The aim was to find, among 10 crystals that contain barium, a crystal whose band gap is 2.48 eV to within 0.08 eV. Each candidate was calculated separately using HLE17 in VASP. The crystal structures had been relaxed with HSE06 before these calculations. Each candidate's mean atomic mass, which was available beforehand, is given below.

```
candidate                  mean atomic mass (u)
BaTiO3 (R3m)                              46.64
BaZrO3 (cubic perovskite)                 55.31
Ba2ZrTiO6 (Cmcm)                          50.97
Ba3ZnP2O (P4/mmm)                         79.33
BaHfN2 (P4/nmm)                           85.96
Ba2ZrTiO6 (P4mm)                          50.97
Ba2LaTaO6 (C2/m)                          69.05
Ba2HfTiO6 (P4/mmm)                        59.70
BaCu2O2 (I4_1/amd)                        59.28
Ba2AgSbO6 (I4/m)                          60.03
```

For crystals that contain barium, previous results indicate that the mean atomic mass and the band gap tend to move in opposite directions: where the mean atomic mass is higher, the band gap is mostly smaller. This informs the order of candidates. Starting with BaTiO3, the result is 2.62 eV. Since the result is above the target, I chose a crystal with a higher mean atomic mass, namely Ba2ZrTiO6 (Cmcm) (50.97 u), which gave 2.43 eV. That matches the target of 2.48 eV, so this crystal is the one looked for.